For IrO2 (rutile), the pressure is varied until the mean nearest-neighbour distance lies within 0.001 Å of 1.959 Å. The mean nearest-neighbour distance at each setting is calculated with r2SCAN in the unnamed plane-wave code. Runs are available only at 0, 1.5, 3 and 6 GPa.

The search starts at 6 GPa, where the value is 1.944 Å. The current value is too low, and pressure usually brings the atoms closer together. This points to 3 GPa as the next setting. It gives 1.951 Å. A linear estimate from the last two runs puts the target near -0.4 GPa. The closest setting available is 0 GPa, and it yields 1.959 Å. The search is complete after three runs, since this value is within the tolerance.